Which of 16 crystals that contain zinc has an effective electron mass of 0.424 mₑ, within 0.020 mₑ? We calculate the effective electron mass for one candidate at a time with GLLB-SC in GPAW. PBEsol was used for the relaxation that preceded these calculations. We already know the band gaps from earlier calculations. They are:

```
candidate      structure  band gap (eV)
ZnCd2HgS4          P-4m2            1.8
ZnCdHgTe3           Imm2            0.8
ZnCd3F8             Cmmm            5.9
MgZn3O4             P3m1            3.0
Zn5Te4Se             I-4            2.1
CaZnTeSe             R3m            2.6
ZnBeCd4Te4Se2       P3m1            1.0
Zn2Cd4Te5Se         Pmm2            1.4
Zn5CdTe2S4            Cm            1.6
Sr2ZnN2           I4/mmm            2.4
Mg3Zn2CdTe6           Cm            2.4
ZnHgSnSe2S2           C2            1.8
ZnF2              P3_121            7.4
ZnBeS2             P-4m2            5.0
ZnPbSeS              R3m            1.9
CaZn2P2            P-3m1            1.6
```

Earlier results for crystals that contain zinc link the two properties: a larger band gap usually means a larger effective electron mass. We use this to choose.

We start with ZnCd2HgS4, which gives 0.147 mₑ. The result falls short of the target, so a larger band gap is needed. ZnCd3F8 has 5.9 eV and gives 0.516 mₑ. Assuming a straight line through the last two results, the target lies at a band gap of about 4.9 eV. We pick ZnBeS2, whose band gap of 5.0 eV is closest, and get 0.436 mₑ. This is the crystal we looked for.